Which of 9 crystals that contain molybdenum has a density of 13.600 g/cm³, within 0.100 g/cm³? We calculate the density for one candidate at a time, with optB88-vdW in SIESTA 5.4.2. The table below gives the mean atomic mass of each candidate, which is known in advance.

<table>
<tr><th>candidate</th><th>mean atomic mass (u)</th></tr>
<tr><td>TaMo (CsCl type)</td><td>138.45</td></tr>
<tr><td>MoSeS (P3m1)</td><td>68.99</td></tr>
<tr><td>Na4WMoO8 (F-43m)</td><td>35.70</td></tr>
<tr><td>W2Mo2Te7Se (Pm)</td><td>127.65</td></tr>
<tr><td>Zr2HfMoC4 (Cm)</td><td>63.12</td></tr>
<tr><td>Ti2Mo3 (R-3m)</td><td>76.72</td></tr>
<tr><td>ZrMoN2 (R-3m)</td><td>53.80</td></tr>
<tr><td>WMoO5 (I4mm)</td><td>51.40</td></tr>
<tr><td>MoGe (P6/mmm)</td><td>84.29</td></tr>
</table>

Earlier results give a useful hint, at least for crystals that contain molybdenum. The mean atomic masses and densities mostly move together. So a candidate with a higher mean atomic mass likely has a higher density.

The first candidate is Na4WMoO8. Its density comes out at 4.334 g/cm³. That is too low. So the next crystal should have a higher mean atomic mass. We pick TaMo, with 138.45 u. It gives 13.651 g/cm³. This is the crystal the search was looking for.